Finding the share of Sn replaced by Ta that gives GeSn3O8 (I-42m) the wanted formation energy

The question is at which share of Sn replaced by Ta the formation energy of GeSn3O8 (I-42m) reaches -1.491 eV/atom, within 0.040 eV/atom. I answered it with PBE calculations in VASP. I can only run it at 0, 33.3, 66.7 and 100 %.

The first run, at 33.3 %, gives -1.795 eV/atom. The value is below the target. With a single run the direction is unclear, so I tried 100 %. That gives -2.292 eV/atom. The last step moved the result away from the target. 0 %, on the opposite side, gives -1.502 eV/atom. This is close enough to -1.491 eV/atom. The search ends after three runs.